We set out to find which biaxial strain in the (001) plane gives GeSnN2 (Ima2) a band gap of 0.695 eV, within 0.004 eV, by calculating with LDA in GPAW. Before any of these values were calculated, the structures were relaxed using r2SCAN. The choice is limited, as the calculations can be carried out only at -2.25, -1.5, -0.75 and 0 %.

At 0 %, the starting point, the result is 0.756 eV. The search began at an extreme setting, and the result came out too high. That leaves settings on one side only. Trying −0.75 % next gives 0.725 eV. If the last two results are joined by a straight line, the target lies at about −1.48 %. The nearest setting available, −1.5 %, gives 0.695 eV. The result is within the tolerance, so the search finishes after three runs.